At which biaxial strain in the (001) plane does the mean nearest-neighbour distance of Fe2Pd3Pt3 (P4mm) reach 2.7073 Å, within 0.0005 Å? Calculations with PBEsol in VASP 6.6.1 answer this. Calculations are available only at the following settings: 0, +0.8, +1.6 and +2.4 %.

We start at 0 % and obtain 2.7084 Å.
Since the first run already sat at one end of the range of settings and its value was too high, the remaining candidates all lie on one side of it. Of these, +1.6 % comes next, and it gives 2.7030 Å.
Since the target falls between the values at 0 % and +1.6 %, we try +0.8 %, which lies between them, and obtain 2.7058 Å.
The results for 0 % and +0.8 % enclose the target of 2.7073 Å. These two settings are neighbours, so there is nothing in between to try, and neither result lies within the tolerance. The closest result is the one for 0 %, namely 2.7084 Å. On a straight line between the two, the target corresponds to roughly +0.34 %.